Locating a desired volume per atom among crystals that contain platinum

I searched 15 crystals that contain platinum for a volume per atom of 24.623 Å³ within 0.400 Å³. The volume per atom of each candidate was computed individually with MACE-MPA-0 in MACE. The candidates and their known mean atomic masses are as follows.

| candidate | structure | mean atomic mass (u) |
|---|---|---|
| Ni2PdPt | Pmmm | 105 |
| MnGaAgPt | F-43m | 107 |
| NiPd6PtSi4Ge4 | Cm | 81 |
| PdPt3Te5Se3 | R3 | 131 |
| Cu2AgPt | P4mm | 108 |
| VPtSi | half-Heusler | 91 |
| SrCaTiPtO6 | I-4 | 47 |
| Co3Ni3CuPt | P-4m2 | 76 |
| Fe2CoPt | Pmmm | 91 |
| Pd5PtSi3 | Amm2 | 90 |
| V6PtSi | Pm-3 | 66 |
| CoNiPt2Ge4 | Pm | 100 |
| PdPt3Te7Se | P1 | 139 |
| ScNiPtSi2 | I4mm | 71 |
| CdCoPt2O4 | P2/m | 78 |

Earlier results for crystals that contain platinum show that those with a higher mean atomic mass mostly have a larger volume per atom, and I used this to guide the choice.

1. A first calculation for VPtSi gave 16.149 Å³.
2. As the result was below the target, the next candidate needed a higher mean atomic mass. PdPt3Te7Se, with 139 u, gave 24.483 Å³.

Its value matches the target of 24.623 Å³ within the tolerance, so this is the crystal I was looking for.